Target: mean nearest-neighbour distance of AlSb (wurtzite) equal to 2.50 Å within 0.01 Å, varying share of Sb replaced by As. Method PBEsol, code VASP. There are no runs outside 0, 16.7, 66.7, 83.3 and 100 %, so intermediate settings cannot be checked.

Starting at 83.3 % gives 2.48 Å. That is too low, and one run does not show which direction helps, so I ran 16.7 % as well: 2.58 Å. From a linear estimate the target lies at about 70 %, so next is 66.7 %, the closest available. It gives 2.50 Å. That is close enough to 2.50 Å to be within the tolerance, so no further runs are needed.

The table below lists every run from this procedure in the order it was carried out.

| share replaced (%) | mean nearest-neighbour distance (Å) |
|---|---|
| 83.3 | 2.48 |
| 16.7 | 2.58 |
| 66.7 | 2.50 |